Finding a target Debye temperature among crystals of space group P3m1

The task is to find which of 13 crystals of space group P3m1 has a Debye temperature of 519.66 K, within 10.00 K. We calculate the Debye temperature one candidate at a time with PET-OMat-S in UPET 0.3.1.

The following table gives the mean nearest-neighbour distance of the candidates, taken from earlier calculations.

| candidate | mean nearest-neighbour distance (Å) |
|---|---|
| WMoSiC | 2.292 |
| Al4In2As3P3 | 2.470 |
| AlInAs2 | 2.540 |
| Sn2PbC3 | 2.213 |
| In2Ni2Cu | 2.514 |
| Lu3ScOs8 | 2.745 |
| ZrNb2CN2 | 2.243 |
| SiGe3Sn2 | 2.549 |
| Mn2Co5Pt3 | 2.497 |
| TiVC | 2.060 |
| Ni2CuPt | 2.512 |
| CoCuAg | 2.571 |
| HfTaVC3 | 2.191 |

Earlier results for crystals of space group P3m1 show that a larger mean nearest-neighbour distance mostly goes with a lower Debye temperature. This guides the choice of the next candidate.

Starting with SiGe3Sn2, we obtain 279.73 K. Too low. The next choice is HfTaVC3, with a smaller mean nearest-neighbour distance of 2.191 Å, and it returns 598.85 K. From the last two results, a linear estimate gives a mean nearest-neighbour distance of about 2.280 Å. The closest candidate left is WMoSiC (2.292 Å), which gives 518.25 K. That result matches the target within the tolerance, and this crystal is the one the search looks for.